Finding the strain along [010] under uniaxial stress that gives Nb2VRe (P2/m) a chosen Fermi velocity

The aim is to find the strain along [010] under uniaxial stress at which Nb2VRe (P2/m) has a Fermi velocity of 5.240 ×10⁵ m/s, to within 0.010 ×10⁵ m/s. Each trial setting is calculated with LDA (VWN) using FLEUR MaX-R8.1. The structures were not relaxed with the method used for these calculations. They come from an earlier relaxation with PBEsol. Runs are available at -1, 0, +1 and +2 % and at no other settings.

A first calculation at 0 % returns 5.178 ×10⁵ m/s. The result is lower than wanted. Which way to move is not yet known from one run, so the next calculation is at +1 %. It gives 5.084 ×10⁵ m/s. Fitting a straight line through the last two runs, we expect the target near −0.7 %. The closest setting available is −1 %, and there the result is 5.240 ×10⁵ m/s. This is within the tolerance, so the search is complete.